Solution: choosing one of the crystals of space group I-4m2 by its maximum zone-centre phonon frequency without LO shift

I want to find, among 12 crystals of space group I-4m2, one with a maximum zone-centre phonon frequency without LO shift of 409.72 cm⁻¹ within 20.00 cm⁻¹. Each candidate is calculated separately with PBEsol in SIESTA 5.4.2. The table below shows the bulk modulus for every candidate, taken from earlier calculations.

| candidate | bulk modulus (GPa) |
|---|---|
| NbAlO4 | 181.3 |
| In3As2P | 59.6 |
| In5Sb3As2 | 46.6 |
| In2BSb3 | 54.4 |
| ScTaSi2O8 | 235.2 |
| NiCu2Ag | 166.5 |
| HfNbO4 | 170.1 |
| Mg3Hg2Te5 | 37.2 |
| In5As2N3 | 86.0 |
| Mg7Se2S5 | 53.0 |
| Si9Sn | 85.9 |
| Al3As2P | 75.1 |

I choose using a trend from earlier results for crystals of space group I-4m2: where the bulk modulus is higher, the maximum zone-centre phonon frequency without LO shift is mostly higher as well.

For In3As2P, my first candidate, I obtain 301.40 cm⁻¹. Too low. I move to a higher bulk modulus and choose In5As2N3 (86.0 GPa), which gives 465.47 cm⁻¹. A linear estimate from the last two results gives a bulk modulus of about 77.0 GPa. The closest remaining candidate is Al3As2P (75.1 GPa), which yields 427.70 cm⁻¹. This crystal is the answer, and I need no further candidates.